Target: a density of 3.396 g/cm³ for BN (wurtzite), to within 0.020 g/cm³, by varying the biaxial strain in the (0001) plane. Calculations were done with revPBE+D3 in SIESTA 5.4.2. We can carry out calculations at -2.4, -1.2, 0, +1.2 and +2.4 %, and at no other settings.

The run at 0 % comes out at 3.474 g/cm³. At this stage the value is too high. Given that stretching a crystal usually lowers its density, the next setting is +2.4 %, at 3.322 g/cm³. Linearly, the target should lie near +1.2 %. The closest setting available is +1.2 %, and it gives 3.397 g/cm³. That falls within the tolerance, which ends the search after three runs.

The runs described above are listed below in the order in which they were carried out.

| strain (%) | density (g/cm³) |
|---|---|
| 0 | 3.474 |
| 2.4 | 3.322 |
| 1.2 | 3.397 |